I go through 10 sheets that contain selenium one by one, calculating the minimum direct gap with rev-vdW-DF2 in VASP, until one is within 0.040 eV of 0.398 eV. The mean nearest-neighbour distance of every candidate is known from earlier calculations. I list them here.

| candidate | form | mean nearest-neighbour distance (Å) |
|---|---|---|
| HfSn2SeS5 | 2 layers | 2.57 |
| Sc2SnSe4 | single layer | 2.68 |
| Ge4SeS3 | single layer | 2.45 |
| PbSeO3 | single layer | 1.85 |
| GeSnSe2S2 | single layer | 2.53 |
| Sb2TeSe2 | 2 layers | 2.93 |
| Sc2GeTe2Se2 | single layer | 2.72 |
| Hf2Se3S | 3 layers | 2.61 |
| SnSeS | single layer | 2.65 |
| Mg2Al2Se5 | 2 layers | 2.47 |

I go by a trend from earlier results for sheets that contain selenium: the ones with a larger mean nearest-neighbour distance mostly have a smaller minimum direct gap.

I start with Ge4SeS3: 1.252 eV. Above target, so I go to Sc2SnSe4, with a larger mean nearest-neighbour distance of 2.68 Å, and get 0.811 eV. Drawing a straight line through the last two points, I expect the target near a mean nearest-neighbour distance of 2.90 Å. I take Sb2TeSe2 (2.93 Å) and get 0.409 eV. That is the one. I stop here.